The volume per atom of CaPd2 (cubic Laves) as a function of pressure

The question here: at what pressure does the volume per atom of CaPd2 (cubic Laves) reach 18.257 Å³, within 0.040 Å³? We answer it with PBE calculations in SIESTA 5.4.2. In this set of calculations, runs are possible at 0, 1.5, 3, 4.5 and 6 GPa and nowhere in between.

We start at 0 GPa and get 19.200 Å³. We are too high at the moment. Recall that pressure lowers the volume per atom. Following that, we try 3 GPa next, which gives 18.629 Å³. Going by a straight line through the two latest runs, the target sits at about 5.0 GPa. We run at 4.5 GPa and obtain 18.394 Å³. From a linear estimate, the target should lie near 5.4 GPa. The closest setting available is 6 GPa, giving 18.179 Å³. Neither 4.5 GPa nor 6 GPa gives a result within the tolerance, although the target of 18.257 Å³ lies between them. Of the two, 6 GPa comes closest with 18.179 Å³. Drawing a straight line between the two results, we would reach the target at about 5.5 GPa.